The question was which of 12 films that contain titanium had a work function of 4.31 eV, within 0.04 eV. The work function was calculated with PBEsol in Quantum ESPRESSO 7.5, one candidate at a time.

For each candidate, the mean nearest-neighbour distance was available from previous calculations, as the table shows.

| candidate | crystal structure | film | mean nearest-neighbour distance (Å) |
|---|---|---|---|
| TiAlRu2(110) | Heusler | 6.4 Å | 2.5329 |
| TiW2(001) | Fmmm | 6.7 Å | 2.6780 |
| TiSiGe(100) | Fdd2 | 4.9 Å | 2.3489 |
| ZrTiSi2Ge2(110) | F222 | 6.5 Å | 2.5145 |
| Zr2Ti2NbN5(010) | Immm | 8.8 Å | 2.1298 |
| TiTaVC3(110) | I4mm | 8.6 Å | 2.0465 |
| Ti4AlCdC2(11-20) | P-6m2 | 4.6 Å | 2.2193 |
| Ti2Si3Ge(100) | C2 | 4.2 Å | 2.4598 |
| TiNiSi(110) | half-Heusler | 5.9 Å | 2.3162 |
| TiTaRu2(110) | P4/mmm | 6.5 Å | 2.6278 |
| HfTiV2S4(010) | – | 12 Å, Hf at the surface | 2.3555 |
| Ti2Pd(100) | I4/mmm | 6.2 Å | 2.6269 |

For films that contain titanium, earlier work had found that the work function tended to be larger when the mean nearest-neighbour distance was larger. This served as a guide in choosing candidates. Starting with Zr2Ti2NbN5(010), the calculation gave 2.64 eV. As the value was below the target, TiTaRu2(110) was calculated next, having a larger mean nearest-neighbour distance, 2.6278 Å. It gave 4.68 eV. A linear estimate from the last two results placed the target near a mean nearest-neighbour distance of 2.5375 Å. The closest remaining candidate was TiAlRu2(110), with 2.5329 Å, which gave 4.71 eV. Against expectation, the result for TiAlRu2(110) lay further from the target, showing that the mean nearest-neighbour distance was not all that counted. Further candidates followed. As the value was above the target, Ti2Si3Ge(100) was calculated next, having a smaller mean nearest-neighbour distance, 2.4598 Å. It gave 4.30 eV. This result met the target of 4.31 eV within the tolerance, so the crystal sought had been identified after four runs.